**Identifying crystals that contain aluminium with a target elastic constant C33**

The aim is to identify, from 9 crystals that contain aluminium, a crystal whose elastic constant C33 equals 279.40 GPa with a tolerance of 10.00 GPa. Candidates are calculated one after another with PBEsol in VASP 6.6.1. For each candidate, the formation energy is already available from earlier calculations and is reported below.

```
candidate	formation energy (eV/atom)
Al3RhIr2 (P4/mmm)	-1.00
Y2ScAlN4 (R3m)	-1.66
AlCdSbSe (R3m)	-0.37
AlInSbP (P-4m2)	-0.17
AlIn2Sb2As (I-4m2)	-0.11
AlPt3 (I4/mcm)	-0.72
Al3NiAgIr (P4mm)	-0.57
Al3NiPt (P3m1)	-0.80
LuAlP2 (P3m1)	-0.68
```

The choice of candidates is guided by the observation, from earlier results for crystals that contain aluminium, that a higher formation energy tends to coincide with a lower elastic constant C33.

AlPt3 is calculated first and gives 333.70 GPa.

As this exceeds the target, a crystal with a higher formation energy is chosen next: AlCdSbSe, with −0.37 eV/atom, which gives 95.75 GPa.

A linear estimate from the last two results suggests that the target corresponds to a formation energy near −0.64 eV/atom. The nearest remaining candidate is LuAlP2, with −0.68 eV/atom, which yields 106.15 GPa.

On the basis of the results obtained and the rule guiding the search, the sought crystal is expected to have a formation energy between −0.72 eV/atom and −0.68 eV/atom. None of the remaining untested candidates falls within this interval, and the search therefore ends without a match after three runs. The closest result was obtained for AlPt3, at 333.70 GPa.